For HfTaC2 (P4/mmm), we look for the pressure that gives a minimum optical phonon frequency of 162.31 cm⁻¹ within 0.70 cm⁻¹. Each run is a calculation with PBE in VASP. Each run must use one of the following settings: 0, 5, 10, 15 and 20 GPa.

A first calculation is made at 20 GPa. The result is 172.11 cm⁻¹. An initial value above the target, obtained at the limit of the range, left settings on only one side to try. Next was 10 GPa: 165.56 cm⁻¹.

According to a straight line through the last two points, the target lies at roughly 5.0 GPa. At 5 GPa, the nearest available setting, the value is 161.84 cm⁻¹. This agrees with the target of 162.31 cm⁻¹ within the tolerance, which concludes the search after three runs.